Which of 13 crystals that contain arsenic has an effective electron mass of 0.25 mₑ, within 0.02 mₑ? The effective electron mass is determined for one candidate at a time with the unnamed code using r2SCAN. As a starting point, the band gap of every candidate is available from earlier calculations, and these values are given in the following table.

```
candidate           band gap (eV)
SrCd2AsP (P4mm)              1.09
K3As5O9 (P31m)               3.52
Al7Sb2As4P (R3m)             0.87
Al6Sb3As2P (P31m)            0.78
Al4SbAsP2 (I-42m)            1.25
MgBeSi2As4 (I-4)             1.48
Li2TaAsO6 (R3)               3.50
CaInAsO (P6_3mc)             1.30
Na2TaAsO6 (R-3)              3.31
RbSr2AsBr2 (P-6m2)           0.86
Al2GaB2As5 (Imm2)            0.67
ZnCdSn2As2P2 (P1)            0.53
Zn3In3AsP2Te3 (Cm)           0.82
```

Earlier results for crystals that contain arsenic point to a common trend: where the band gap is larger, the effective electron mass is mostly larger as well. This relation guided the choice of candidates. Beginning with K3As5O9, one obtains an effective electron mass of 0.66 mₑ. As the result exceeds the target, the search turns to a crystal with a smaller band gap, namely Al4SbAsP2 (1.25 eV), and obtains 0.28 mₑ. The linear estimate points to a band gap of about 1.07 eV, and among the crystals still available SrCd2AsP, at 1.09 eV, lies closest. It gives 0.25 mₑ. The crystal thus satisfies the requirement, and the search concluded after three runs.